Question: which of 9 crystals of space group P3m1 that contain phosphorus has a basal-plane lattice thermal conductivity at 300 K of 43.49 W/(m K), within 2.00 W/(m K)? The basal-plane lattice thermal conductivity at 300 K is calculated one candidate at a time with PBEsol in VASP.

The candidates and their transverse speeds of sound, as found in earlier calculations, are as follows.

```
candidate,transverse speed of sound (km/s)
GaInBP3,3.325
B3SbAsP,4.770
AlGa2Sb2P,2.715
In3SbAsP,2.098
Al2GaAs2P,3.345
Al3SbAsP,3.201
Ga3SbAsP,2.698
Al4AsP3,3.951
Al2BSbP2,3.907
```

In earlier results for crystals of space group P3m1 that contain phosphorus, transverse speed of sound and basal-plane lattice thermal conductivity at 300 K mostly rise together: a higher transverse speed of sound goes with a higher basal-plane lattice thermal conductivity at 300 K. The next candidate is chosen on that basis. First candidate: GaInBP3, basal-plane lattice thermal conductivity at 300 K 8.81 W/(m K). To bring the value up, Al2BSbP2 is chosen for its higher transverse speed of sound (3.907 km/s). Result: 63.90 W/(m K). Too high, so a crystal with a lower transverse speed of sound is next: Al2GaAs2P (transverse speed of sound 3.345 km/s). It gives 35.35 W/(m K). After three runs, no crystal was found. The search rule and the results point to a transverse speed of sound from 3.345 km/s to 3.907 km/s. No remaining candidate lies in that window. Closest so far: Al2GaAs2P, with 35.35 W/(m K).